Tuning the mean nearest-neighbour distance of AuSn (NiAs type) through the biaxial strain in the (11-20) plane

We vary the biaxial strain in the (11-20) plane for AuSn (NiAs type). The goal is a mean nearest-neighbour distance of 2.8459 Å, within 0.0020 Å. The calculations use PET-OMAD-S in UPET. The runs are limited to 0, +1, +2 and +3 %.

The first setting tried is 0 %. It yields 2.8160 Å. The last result was too low. The next step follows from the fact that stretching a crystal usually moves its atoms apart. We therefore try +1 %. The run gives 2.8312 Å. Draw a straight line through the last two results. It meets the target near +2.0 %. The closest setting we can use is +2 %, which gives 2.8464 Å. This result matches 2.8459 Å within the tolerance. So the search is complete.